Calculations with revPBE+D3(BJ) in GPAW 26.7.0 were used to determine the number of layers for which SnPbO2 (P4/nmm) reaches a minimum direct gap of 2.20 eV, within 0.06 eV. Before the calculations, the structures were relaxed with a different method, PBE+D3(BJ). The available runs are restricted to 1, 2, 3 and 5 layers, and intermediate settings were not computed.

Starting at 3 layers, we obtain 1.75 eV. The value is below the target, but a single run gives no direction, so we tried 2 layers next and obtained 2.18 eV. With this the target of 2.20 eV is met within the tolerance, and the search is complete.